**Maximum zone-centre phonon frequency without LO shift across crystals that contain lutetium: finding a suitable candidate**

This search covers 13 crystals that contain lutetium. The goal is a maximum zone-centre phonon frequency without LO shift of 455 cm⁻¹ within 30 cm⁻¹, and candidates are calculated one after another using PBE in the unnamed plane-wave code. Earlier calculations give the following values of mean nearest-neighbour distance for the candidates:

| candidate | structure | mean nearest-neighbour distance (Å) |
|---|---|---|
| RbLuSO | R3m | 2.615 |
| Lu2Si3N4O3 | P-42_1m | 1.794 |
| KLuTi2O6 | Amm2 | 1.996 |
| LuB3O6 | C2 | 1.460 |
| LuScAl2O6 | P2_1/c | 1.858 |
| LaLu2BiO6 | P-3m1 | 2.239 |
| La2LuYO6 | Pm | 2.276 |
| LuPtBi | half-Heusler | 2.893 |
| LuVO4 | I4_1/amd | 1.810 |
| Lu2Ru3Si5 | Ibam | 2.500 |
| RbLuTi2O6 | Amm2 | 1.996 |
| Lu3InS4 | Pm-3m | 2.754 |
| LuScAlBiO6 | R3 | 2.043 |

Earlier results for crystals that contain lutetium show that those with a larger mean nearest-neighbour distance mostly have a lower maximum zone-centre phonon frequency without LO shift. We use this to guide the choice of the next candidate.

We start with Lu2Si3N4O3. It gives 1044 cm⁻¹.

That is above the target, so the next candidate should have a larger mean nearest-neighbour distance: RbLuSO, whose mean nearest-neighbour distance is 2.615 Å. It gives 363 cm⁻¹.

The last two results, joined by a straight line, indicate a mean nearest-neighbour distance of about 2.504 Å. The next candidate is therefore Lu2Ru3Si5, whose mean nearest-neighbour distance of 2.500 Å is closest, and the calculation gives 459 cm⁻¹.

That meets the requirement, and this crystal is the one the search was after. The search took three runs.